The aim is to find the pressure at which the volume per atom of Al4TeSeS2 (P3m1) reaches 21.73 Å³, within 0.10 Å³. This is determined by calculations with r2SCAN+D3(BJ) in the unnamed plane-wave code. Runs can be carried out at 0, 1.5, 3 and 6 GPa only.

Starting at 3 GPa, the value obtained is 22.86 Å³.

The present value is too high. As pressure lowers the volume per atom, the appropriate next setting is 6 GPa. The calculation at this setting gives 21.74 Å³. As this lies within the tolerance, the search terminates here.